Using G0W0@PBE in VASP 6.6.1, we searched for the biaxial strain in the (001) plane giving a band gap of 2.506 eV for GaN (zinc blende), to within 0.010 eV. The structures had been relaxed beforehand with PBE. The available runs covered -0.75, 0, +0.75 and +1.5 % and no other settings.

A first run at -0.75 % gave 2.660 eV.
Because the first run, at an extreme setting, already gave a value that was too high, the search could only move in one direction. 0 % came next and gave 2.623 eV.
The direction was right but the step too small, so we tried +0.75 %. This gave 2.513 eV.
The value was within the tolerance, which ended the search.